The aim is to find the strain along [010] under uniaxial stress at which the density of SiGeN2O (P2_1) reaches 3.701 g/cm³, within 0.006 g/cm³. Calculations with PBEsol in GPAW answer this. The available runs cover the settings -2, -1, 0, +1 and +2 %. No other setting can be run.

Starting at +1 %, the calculation returns 3.667 g/cm³. The last result was too low. The correction follows from the fact that stretching a crystal usually lowers its density. The next run was made at -1 %. This gave 3.721 g/cm³. A straight line through the last two runs reaches the target at about -0.3 %. The nearest available setting is 0 %, which gives 3.698 g/cm³. The target was 3.701 g/cm³, and this result lies within the tolerance. The search therefore ends.